## Picking a crystal by its maximum zone-centre phonon frequency without LO shift among crystals that contain caesium

Target: a maximum zone-centre phonon frequency without LO shift of 266 cm⁻¹, with a tolerance of 10 cm⁻¹, from a pool of 9 crystals that contain caesium. We calculate candidates one by one with r2SCAN in VASP. For each candidate, the mean nearest-neighbour distance is already known from earlier calculations, as listed here.

| candidate | structure | mean nearest-neighbour distance (Å) |
|---|---|---|
| CsKCdSe2 | P-4m2 | 3.037 |
| CsBe4P3 | P4/mmm | 2.364 |
| CsI | CsCl type | 3.996 |
| CsCdF3 | cubic perovskite | 2.430 |
| CsRbPtCl6 | F-43m | 2.617 |
| CsRbO | half-Heusler | 3.024 |
| CsSnCl3 | cubic perovskite | 3.017 |
| CsCdP | P4/nmm | 3.016 |
| Cs2SnI6 | Fm-3m | 3.175 |

In earlier results for crystals that contain caesium, the maximum zone-centre phonon frequency without LO shift was mostly lower where the mean nearest-neighbour distance was larger. This tells us which candidate to try next.

The first calculation, for Cs2SnI6, gives a maximum zone-centre phonon frequency without LO shift of 158 cm⁻¹. Too low. We move to a smaller mean nearest-neighbour distance and take CsCdP, with 3.016 Å, which gives 244 cm⁻¹. That is too low, so the next pick has a smaller mean nearest-neighbour distance: CsRbPtCl6, at 2.617 Å. It gives 334 cm⁻¹. Look at the interval first. The rule and the results put the wanted mean nearest-neighbour distance between 2.617 Å and 3.016 Å. Then look at what is still untried: none of it lands in that interval. That leaves CsCdP as the closest result, at 244 cm⁻¹, after three runs.